### Finding the biaxial strain in the (001) plane that gives CeO2 (fluorite) the wanted volume per atom

Which biaxial strain in the (001) plane gives CeO2 (fluorite) a volume per atom of 13.470 Å³, within 0.030 Å³? Calculations with SevenNet-l3i5 in SevenNet settle this. We pick the answer from -1.5, -0.75, 0, +0.75 and +1.5 %, because those are the only settings we can run.

Starting at 0 %, we obtain 13.598 Å³.
So far the result is too high. We know that stretching a crystal usually gives it more volume, so the next run uses -0.75 % and gives 13.458 Å³.
This meets the target of 13.470 Å³ within the tolerance, which ends the search after two runs.
An interpolation between the runs gives about -0.686 % for exactly 13.470 Å³.